### Finding a crystal with a specified elastic constant C13 among crystals that contain silver

We ask which of 11 crystals that contain silver has an elastic constant C13 of 36.77 GPa, within 3.00 GPa. We compute the elastic constant C13 for one candidate at a time with PET-OMat-S in UPET.

The table gives the formation energy of the candidates, taken from earlier calculations.

| candidate | structure | formation energy (eV/atom) |
|---|---|---|
| GdCoAgB2 | I-4m2 | −0.0285 |
| Al2CuAg | P4/mmm | −0.0564 |
| MgHfAg2Se4 | P-3m1 | −0.6354 |
| CdAg2Au | P3m1 | −0.0495 |
| CoCuAgMo | F-43m | 0.4149 |
| Mn2GaAg4Sn | R-3m | 0.1156 |
| Y4InAgHg2 | R-3m | −0.4668 |
| NiAg | P4/mmm | 0.2812 |
| GaCuAg | P3m1 | 0.0259 |
| Zn2AlAgTe4 | I-42m | −0.4196 |
| TiAl4Ag2Mo | P4/mmm | −0.0086 |

Among crystals that contain silver, those with a higher formation energy mostly have a higher elastic constant C13, according to earlier results. The search uses this trend.

We start with Al2CuAg, which gives 76.27 GPa.

The result is too high. We therefore pick a crystal with a lower formation energy: Zn2AlAgTe4, at −0.4196 eV/atom. It gives 34.11 GPa.

This lies within the tolerance, so this crystal is the one looked for.